Among 14 crystals that contain indium, we look for one with a shear modulus of 44.68 GPa ± 1.00 GPa. Candidates are calculated one by one with PET-MAD-S 1.6 in UPET 0.3.1.

The mean nearest-neighbour distance of each candidate is known from earlier calculations and listed below.

| candidate | mean nearest-neighbour distance (Å) |
|---|---|
| Al4In4Sb3AsP4 (R3m) | 2.4743 |
| AlGa2In3As6 (P3m1) | 2.5112 |
| InAu2Pd (P4/mmm) | 2.8483 |
| Al2InBSb4 (R3m) | 2.5455 |
| Al2InAsP2 (Imm2) | 2.4281 |
| Ga5InP6 (P3m1) | 2.3696 |
| Al2Ga2InAs5 (Imm2) | 2.4793 |
| In5Ag4AuSn2 (Cm) | 2.9052 |
| MgIn2SnAs4 (Aem2) | 2.6139 |
| InN (NiAs type) | 2.3496 |
| La3Ga2InPt3 (Amm2) | 2.8424 |
| InN (zinc blende) | 2.1636 |
| LaAlInN3 (P3m1) | 2.2821 |
| NaInW2O8 (I-4) | 1.8839 |

For crystals that contain indium, a larger mean nearest-neighbour distance has mostly gone with a lower shear modulus in earlier results, and the choice follows this.

First candidate: AlGa2In3As6, with 31.63 GPa. The value falls short of the target, so the choice moves to a smaller mean nearest-neighbour distance. InN (zinc blende) (2.1636 Å) gives 53.19 GPa. A straight line through the last two results puts the target at a mean nearest-neighbour distance of about 2.3008 Å. Of those left, LaAlInN3 (2.2821 Å) is nearest and gives 49.50 GPa. By a straight line through the last two points, the target lies near a mean nearest-neighbour distance of 2.4369 Å. Al2InAsP2, with 2.4281 Å, comes closest and gives 38.39 GPa. A linear estimate puts the target at a mean nearest-neighbour distance of about 2.3454 Å. InN (NiAs type), at 2.3496 Å, is the nearest remaining candidate and gives 47.88 GPa. Drawing a straight line through the last two results gives a mean nearest-neighbour distance of about 2.3761 Å. The closest remaining crystal is Ga5InP6, at 2.3696 Å, with 45.31 GPa. This is the crystal sought, and the search stops here after six runs.